### Search for the biaxial strain in the (0001) plane at which BN (P6_3/mmc) reaches a target minimum direct gap

Which biaxial strain in the (0001) plane gives BN (P6_3/mmc) a minimum direct gap of 3.566 eV, within 0.010 eV? This is determined with PBEsol in VASP 6.6.1. Geometries come from a prior relaxation with rVV10. No settings other than 0, +1.2, +2.4 and +3.6 % are available for runs.

At +3.6 % the result is 3.284 eV. Because the first run, at the end of the range, already came out too low, the search moves to the remaining side and continues with +1.2 %: 3.468 eV.

A straight line through the last two runs reaches the target at about -0.1 %. The nearest available setting, 0 %, gives 3.561 eV. The result is within the tolerance, and the search stops.

All runs described above are listed below in the order in which they were made.

```
strain (%)	minimum direct gap (eV)
3.6	3.284
1.2	3.468
0	3.561
```